### Effect of pressure on the density of Ba2HfTiO6 (P4mm)

Calculations with PBEsol, performed in GPAW, are used to determine the pressure at which Ba2HfTiO6 (P4mm) attains a density of 7.475 g/cm³, within 0.040 g/cm³. Results may be obtained at 0, 5, 10 and 20 GPa, but not at intermediate or other settings.

The search begins at 0 GPa, where the result is 7.253 g/cm³. At this stage the result was too low. It is known that pressure raises the density. Accordingly, the search moved to 5 GPa, where the calculated value was 7.473 g/cm³. As this is within the tolerance of the target value, no further runs were made. The search required two runs.